Which of 13 films with (100) faces that contain bismuth has a work function of 2.7 eV, within 0.1 eV? The work function is calculated with PBE in Quantum ESPRESSO, one candidate at a time.

Each candidate's mean nearest-neighbour distance, as found in earlier calculations, appears in the table below.

```
candidate      crystal structure                     film  mean nearest-neighbour distance (Å)
InNi2Bi(100)              Pmn2_1                    6.1 Å                                 2.58
Ga2InBi3(100)              I-4m2                    9.3 Å                                 2.81
SrLaBi(100)               I4/mmm                    4.9 Å                                 3.37
K5Ca2Bi3(100)             I4/mmm                    8.5 Å                                 3.45
In2BiAs(100)                   –  10 Å, As at the surface                                 2.86
In2BiP(100)                    –   10 Å, P at the surface                                 2.76
La2BiO2(100)              I4/mmm                    6.1 Å                                 2.47
Bi2SeO2(100)              I4/mmm                    5.9 Å                                 2.42
Ca2Bi(100)                I4/mmm                   12.1 Å                                 3.24
In2BiSb(100)                   –  10 Å, Sb at the surface                                 3.11
SnBi(100)                  I-4m2                    9.3 Å                                 3.10
Au3Bi(100)                  Pmmn                    9.3 Å                                 2.84
GaNi2Bi(100)              Pmn2_1                    6.1 Å                                 2.47
```

For films with (100) faces that contain bismuth, earlier results link a larger mean nearest-neighbour distance to a smaller work function in most cases. The choice of the next candidate follows this trend.

First comes In2BiSb(100). Its work function is 4.0 eV. The result is too high. A crystal with a larger mean nearest-neighbour distance follows, K5Ca2Bi3(100) at 3.45 Å, and gives 2.5 eV. A straight line through the last two results puts the target at a mean nearest-neighbour distance of about 3.40 Å. Of the crystals left, SrLaBi(100) comes nearest (3.37 Å) and gives 2.7 eV. This crystal meets the target of 2.7 eV within the tolerance and is the one that was looked for.